Among crystals that contain arsenic: which crystal has the estimated Vickers hardness we need

Which of 10 crystals that contain arsenic has an estimated Vickers hardness of 9.5 GPa, within 0.2 GPa? We calculate the estimated Vickers hardness with PET-MAD-S 1.6 in UPET 0.3.1, one candidate at a time.

We already know the bulk modulus of each candidate from earlier calculations:

| candidate | structure | bulk modulus (GPa) |
|---|---|---|
| Al3B2As3P2 | Imm2 | 91 |
| In5As4P | Imm2 | 57 |
| AlGa2In4As7 | C2 | 59 |
| Al3AsP2 | P3m1 | 75 |
| Al2BAs2P | I-4m2 | 85 |
| In2SbAs | R3m | 48 |
| Al5As3P2 | R3m | 72 |
| AlB5As2P4 | P3m1 | 129 |
| In3AsPN | P3m1 | 75 |
| Al3Sb2As | I-4m2 | 55 |

Earlier results for crystals that contain arsenic link the two properties: a higher bulk modulus mostly comes with a higher estimated Vickers hardness. This holds for crystals that contain arsenic, and we use it to guide the choice.

1. Our first calculation is for Al3AsP2. It gives 6.8 GPa.
2. We are below the target. So we look for a higher bulk modulus. Al3B2As3P2, at 91 GPa, gives 9.4 GPa.

It meets the target within the tolerance. We have found our crystal.